Screening crystals that contain rubidium for a set value of c-axis lattice thermal conductivity at 300 K

Among 10 crystals that contain rubidium, one is sought whose c-axis lattice thermal conductivity at 300 K equals 5.44 W/(m K) to within 0.20 W/(m K). Candidates are calculated one by one with PET-OMAD-S in UPET. For all candidates, the mean atomic mass is known in advance. The values are as follows.

| candidate | structure | mean atomic mass (u) |
|---|---|---|
| RbLuS2 | R-3m | 81.14 |
| RbLaSe2 | R-3m | 95.58 |
| RbLuSe2 | R-3m | 104.59 |
| RbYS2 | R-3m | 59.62 |
| RbBiS2 | R-3m | 89.64 |
| RbLuTe2 | R-3m | 128.91 |
| RbTlO2 | R-3m | 80.46 |
| Rb2PtC2 | P-3m1 | 78.01 |
| RbScS2 | R-3m | 48.64 |
| RbScO2 | R-3m | 40.61 |

Earlier results for crystals that contain rubidium show that those with a higher mean atomic mass mostly have a lower c-axis lattice thermal conductivity at 300 K. This guides the choice. The calculation for RbYS2, the first candidate, yields 3.00 W/(m K). The result falls short of the target. The next candidate should have a lower mean atomic mass, and RbScO2, at 40.61 u, is chosen. It yields 5.56 W/(m K). The target was 5.44 W/(m K). This crystal meets it within the tolerance, so the search stops here.